Here we search for a minimum direct gap of 3.6 eV, within 0.1 eV, among 12 crystals of space group P-4m2 that contain oxygen. Candidates are calculated one at a time with PBEsol in GPAW 26.7.0. From earlier calculations we already know the mean nearest-neighbour distance of every candidate. Here they are:

| candidate | mean nearest-neighbour distance (Å) |
|---|---|
| GeSnO4 | 1.927 |
| Si2GeSnO8 | 1.653 |
| LuNbO4 | 2.060 |
| NbInO4 | 2.013 |
| Si2SnCO8 | 1.536 |
| ZrSO | 2.194 |
| YNbO4 | 2.083 |
| ScTaO4 | 2.015 |
| TiSi2SnO8 | 1.664 |
| ScNbO4 | 2.001 |
| Hf3TiO8 | 2.031 |
| LaNbO4 | 2.148 |

Among crystals of space group P-4m2 that contain oxygen, earlier results show the minimum direct gap mostly falling as the mean nearest-neighbour distance rises: a larger mean nearest-neighbour distance usually means a smaller minimum direct gap. This guides the search.

The first candidate is YNbO4, and its minimum direct gap comes out as 2.1 eV.

The value is too low, so we choose TiSi2SnO8, which has a smaller mean nearest-neighbour distance of 1.664 Å. The calculation gives 3.6 eV.

At 3.6 eV, the result for TiSi2SnO8 meets the target of 3.6 eV. In total, two runs were made.